Goal: a band gap of 3.435 eV (within 0.005 eV) for Lu4NbAlO10 (Cc), reached by changing the biaxial strain in the (100) plane. Calculations were done with PBE in the unnamed plane-wave code. The possible settings were -3.6, -2.4, -1.2 and 0 %, and runs were restricted to these.

Starting at 0 %, we obtained 3.540 eV.

After the first run at the end of the range gave too high a value, the only settings left were on one side of it. We ran -1.2 % next. The result was 3.506 eV.

A linear estimate from the last two runs gave about -3.7 %. At -3.6 %, the nearest available setting, the result was 3.433 eV.

The value was within the tolerance, so we stopped after three runs.

The following table lists the runs in the order in which they were done.

| strain (%) | band gap (eV) |
|---|---|
| 0 | 3.540 |
| -1.2 | 3.506 |
| -3.6 | 3.433 |